# Share of Pt replaced by Ni and the volume per atom of PtAs2 (Pa-3)

Question: at which share of Pt replaced by Ni does the volume per atom of PtAs2 (Pa-3) reach 16.20 Å³, within 0.10 Å³? Calculations with PET-OMat-S in UPET 0.3.1 answer it. The calculations can be done at 0, 25, 50, 75 and 100 % and at no other setting.

First run: 75 %, giving 16.78 Å³. A second run is needed to find the direction, since the value is too high. At 100 % it gives 16.17 Å³. This lies within the tolerance. The search ends. By interpolation, the value would be exactly 16.20 Å³ at about 98.8 %.